Calculations with GPAW 26.7.0, using HSE06@PBE, are employed to determine the thickness of a film with (100) faces at which the band gap of HfO2 (P4_2/nmc) equals 5.5 eV to within 0.1 eV. The crystal structures had previously been relaxed with PBEsol. Calculations are, however, available only at 5.3, 8.9, 12.4 and 16 Å, so the answer must be drawn from these settings alone.

Starting at 5.3 Å, one obtains 4.2 eV.

12.4 Å is taken next, because the first run, made at the outermost setting, returned a value that was too low and so left only one direction open. The value at 12.4 Å is 5.2 eV.

The change was in the right sense but too small, and 16 Å, beyond the last setting, is tried next. This yields 5.4 eV.

This falls within the tolerance, and the search concludes after three runs.